## Finding the biaxial strain in the (110) plane that gives BeTe (zinc blende) the wanted density

The question is at which biaxial strain in the (110) plane the density of BeTe (zinc blende) comes to 5.082 g/cm³, within 0.010 g/cm³. It is settled by PBE+D4 calculations run in VASP. The settings open to us are limited to 0, +1.2, +2.4 and +3.6 %.

The first run, at 0 %, gives 5.178 g/cm³. Next run: +1.2 %, chosen because the value is too high and stretching a crystal usually lowers its density. It gives 5.083 g/cm³. This is within the tolerance, so the search ends.